## Searching crystals that contain silicon for a wanted minimum direct gap

Among 11 crystals that contain silicon, we want one whose minimum direct gap is 2.361 eV, within 0.200 eV. The minimum direct gap comes from MS2 calculations in GPAW 26.7.0, one crystal at a time. The table below shows the volume per atom for each candidate. These values come from earlier calculations.

| candidate | structure | volume per atom (Å³) |
|---|---|---|
| SiO2 | P3_221 | 12.677 |
| SrSiO3 | cubic perovskite | 9.884 |
| SiGe5 | P3m1 | 22.328 |
| SiSn | P-6m2 | 26.944 |
| Mg2Si | antifluorite | 21.032 |
| K2SiF6 | Fm-3m | 14.625 |
| SiGeO4 | F-43m | 19.187 |
| Ca3SiO | Pm-3m | 20.832 |
| SrGaSiH | P3m1 | 18.828 |
| Si5Ge | P3m1 | 20.506 |
| AlSiP | P3m1 | 20.483 |

Earlier results for crystals that contain silicon show a pattern. Those with a larger volume per atom mostly have a smaller minimum direct gap. This guides our choice.

1. The search begins with SiSn, which gives 0.577 eV.
2. The value is below the target. So the next crystal should have a smaller volume per atom. SiGe5 has 22.328 Å³, and it gives 0.815 eV.
3. This falls short. We try SiGeO4, with a smaller volume per atom of 19.187 Å³. It gives 4.468 eV.
4. The linear estimate for the volume per atom is about 20.999 Å³. No crystal left matches it exactly. Mg2Si comes closest with 21.032 Å³ and gives 2.435 eV.

This is the crystal we were looking for.